### Solving for strain along [0001] under uniaxial stress: the transverse strain of Zn2SeS (P3m1)

We look for the strain along [0001] under uniaxial stress that brings the transverse strain of Zn2SeS (P3m1) to 0.16 % within 0.03 %, using Stillinger-Weber in LAMMPS. Only -1, -0.5, +0.5 and +1 % are available as settings for the runs.

A first run at +1 % returns -0.31 %. The current result is too low. We use the fact that a crystal that is stretched in one direction usually shrinks across it and choose +0.5 % as the next setting. This run gives -0.16 %. A straight line through the last two runs reaches the target at about -0.57 %. The nearest available setting, -0.5 %, gives 0.15 %. This matches the target 0.16 % within the tolerance, so no further run is needed. The search uses three runs.